Calculations with SevenNet-0+D3(BJ) in SevenNet 0.13.0 are used to find out at which share of Ge replaced by Si the lattice parameter c of GeO2 (Pbcn) equals 4.5882 Å, within 0.0200 Å. Only the following settings are available for runs: 0, 25, 50, 75 and 100 %.

We begin at 100 % and obtain 4.5024 Å. An initial calculation at the limit of the range gave a value below the target. Only settings in one direction are therefore left, and 75 % follows with 4.5776 Å. This result is close enough to the target of 4.5882 Å, and we stop here after two runs.